Finding the pressure that gives Mg3ZnO4 (R-3m) a chosen minimum direct gap

Calculations with PBEsol in VASP 6.6.1 are used to find out at which pressure the minimum direct gap of Mg3ZnO4 (R-3m) equals 3.53 eV, within 0.02 eV. Only the following settings are available for runs: 0, 3, 6 and 9 GPa.

The run at 0 GPa comes first and gives 3.28 eV. An initial calculation at the limit of the range gave a value below the target. Only settings in one direction are therefore left, and 3 GPa follows with 3.41 eV. The linear estimate from the last two runs is about 5.8 GPa. The nearest setting we can use is 6 GPa, and it yields 3.52 eV. This result is close enough to the target of 3.53 eV, and we stop here after three runs.